Target bulk modulus across crystals of space group P-43m

One at a time, 10 crystals of space group P-43m are calculated with PET-OMAD-S in UPET until one reaches a bulk modulus of 91 GPa, within 6 GPa. Earlier calculations give the formation energy of each candidate:

| candidate | formation energy (eV/atom) |
|---|---|
| Na3LiI4 | -1.302 |
| Na3LiBr4 | -1.581 |
| TaNb3Ru4Sb4 | -0.394 |
| Al3GaP4 | -0.525 |
| Li3GaPbTe4 | -0.468 |
| Mg3Cd5Si4 | 0.035 |
| Na5Li3Te4 | -0.910 |
| InB3N4 | -0.343 |
| Be4SeS3 | -1.027 |
| Na3LiCl4 | -1.759 |

Among crystals of space group P-43m, earlier results link a higher formation energy to a higher bulk modulus in most cases. The search uses this.

The first candidate is Na3LiBr4, with a bulk modulus of 15 GPa. A higher formation energy should raise the result, so Be4SeS3 (-1.027 eV/atom) follows and gives 88 GPa. The search ends here. This crystal meets the target of 91 GPa.